To find the strain along [001] under uniaxial stress that gives OsTcO6 (P4/mmm) a volume per atom of 13.073 Å³ within 0.010 Å³, I ran PBEsol calculations in VASP 6.6.1. The available settings for runs are 0, +0.5, +1 and +1.5 %, and no others.

The first run, at 0 %, gives 12.990 Å³. The value so far is too low. Since stretching a crystal usually gives it more volume, the next run was +1 %, which gave 13.095 Å³.

The target lies between the results at 0 % and +1 %, so the next run is at +0.5 %, between them. It gives 13.043 Å³. Between the neighbouring settings +0.5 % and +1 %, the result crosses 13.073 Å³, but neither one is within the tolerance. So no available setting meets the target. The closest result is 13.095 Å³, from +1 %. Linear interpolation puts 13.073 Å³ at about +0.79 %.

All runs described above are listed below in the order they were made.

| strain (%) | volume per atom (Å³) |
|---|---|
| 0 | 12.990 |
| 1 | 13.095 |
| 0.5 | 13.043 |